For NaTi2BiO6 (P4mm), the question is which biaxial strain in the (001) plane brings the mean nearest-neighbour distance to 1.946 Å within 0.001 Å. Calculations with LDA in GPAW 26.7.0 were used to find out. Because the available runs cover just 0, +0.5, +1 and +1.5 %, the question can only be answered to the resolution of these settings.

A first run was made at +0.5 %, and the result is 1.951 Å.
It is known that stretching a crystal usually moves its atoms apart. As the result up to this point was too high, this pointed towards 0 %, which gave 1.946 Å.
This is within the tolerance, so the search ended here.